The task is to find, among 15 films with (110) faces, a crystal whose electron affinity is 1.9 eV within 0.1 eV. I run HSE06@PBE in GPAW for one candidate after another. Before these calculations, I relaxed the crystal structures with a different method, PBE.

Earlier calculations give the band gap for each candidate, as listed here.

```
candidate,crystal structure,film,band gap (eV)
GaP(110),zinc blende,9.7 Å,1.679
Y2Si2SO6(110),–,"11 Å, S at the surface",5.421
ZnTe(110),–,"9 Å, Te at the surface",2.526
BaSe(110),rock salt,4.7 Å,3.236
YNbO4(110),C2/c,9.6 Å,5.416
PbSe(110),rock salt,13.1 Å,1.396
Ge2N2O(110),Imm2,11.8 Å,2.915
AlSb(110),zinc blende,4.4 Å,2.014
GaInN2(110),I-42d,6.8 Å,1.603
CsTlICl(110),P4mm,14.1 Å,3.706
Li5I3Cl2(110),–,"11 Å, Cl at the surface",3.772
CsAu(110),CsCl type,6.2 Å,2.069
In2SbP(110),–,"9 Å, P at the surface",0.805
KNaCl2(110),–,"8 Å, K at the surface",5.582
NaLiSe(110),–,"10 Å, Li at the surface",3.117
```

I choose the candidates using a trend from earlier results: among films with (110) faces, the electron affinity is mostly smaller where the band gap is larger. I begin the search with AlSb(110) and obtain 3.5 eV. Since the value is too high, I move to Li5I3Cl2(110), whose band gap is larger at 3.772 eV. The result is 1.6 eV. By a straight line through the two latest results, the target should lie at a band gap near 3.494 eV. The remaining crystal closest to this is CsTlICl(110) (3.706 eV). Its result is 1.8 eV. It matches the target of 1.9 eV within the tolerance, so this is the crystal I was looking for.